# ZnSiO3 (Ibam): in-plane stress against biaxial strain in the (100) plane

At which biaxial strain in the (100) plane does the in-plane stress of ZnSiO3 (Ibam) reach 3.1 GPa, within 0.3 GPa? Calculations with MACE-MPA-0 in MACE answer this. We can run the calculation at -2, -1, +1 and +2 % only.

The first run is at −2 %. It gives −2.5 GPa.

The result is too low. Recall that more stretching needs more tensile stress. We therefore try +1 % and get 1.5 GPa.

From the last two runs, a straight line puts the target at about +2.2 %. The nearest setting is +2 %. There we get 3.1 GPa.

3.1 GPa at +2 % meets the target. Done after three runs.